To find a linear thermal expansion coefficient at 300 K of 14.7 ×10⁻⁶/K, within 0.9 ×10⁻⁶/K, among 14 crystals of space group Immm, we evaluate the candidates one at a time with PBEsol in VASP.

Previous calculations fix the Debye temperature of every candidate. The table below gathers these results.

| candidate | elastic Debye temperature (K) |
|---|---|
| NaO | 454.7 |
| Pt2W | 367.9 |
| ZrHf2C3 | 585.7 |
| ZrTa2C3 | 626.7 |
| WSn3O8 | 471.4 |
| TaPd2 | 332.3 |
| NiW2B2 | 575.7 |
| HfSn3O8 | 502.6 |
| Ca2CuO3 | 571.1 |
| Li9Bi2Sb | 289.0 |
| TiNb2C3 | 828.9 |
| Ca2CdPd2 | 248.5 |
| FeW2B2 | 586.3 |
| Al8Ru3Os | 596.0 |

Among crystals of space group Immm, a higher Debye temperature mostly goes with a smaller linear thermal expansion coefficient at 300 K, as earlier results show. The search uses this to pick candidates. A calculation for TiNb2C3, the first candidate, yields 5.4 ×10⁻⁶/K. Since the value is too low, the search moves to ZrTa2C3, whose Debye temperature is lower at 626.7 K. Its result is 5.5 ×10⁻⁶/K. That is too low, so the next candidate has a lower Debye temperature: WSn3O8, at 471.4 K. It gives 8.8 ×10⁻⁶/K. To raise the result, the next candidate is Pt2W, whose Debye temperature of 367.9 K is lower. It gives 6.7 ×10⁻⁶/K. The result for Pt2W runs against the rule of thumb and moves away from the target. Since the Debye temperature is not the whole story, the search carries on. Since the value is too low, the search moves to Ca2CdPd2, whose Debye temperature is lower at 248.5 K. Its result is 14.1 ×10⁻⁶/K. This crystal is the one the search looks for, so the search ends.